## The share of O replaced by Se at which MgO (rock salt) reaches the wanted volume per atom

In this part we want to find the share of O replaced by Se at which the volume per atom of MgO (rock salt) reaches 19.0 Å³, within 0.5 Å³. To answer this we ran calculations with r2SCAN in VASP. The runs were limited to 0, 25, 75 and 100 %, so no other settings were available to us.

At 75 %, the result is 18.0 Å³. The value is below the target, but from a single run we do not know in which direction to move. A second run at 0 % gives 9.2 Å³. That step made things worse, so we turned around and ran 100 %, which gives 20.4 Å³. Neither 75 % nor 100 % gets within the tolerance of the target, even though 19.0 Å³ lies between their results and no setting lies between them. The best we have is 75 % at 18.0 Å³. Interpolating linearly gives an estimate of about 85 %.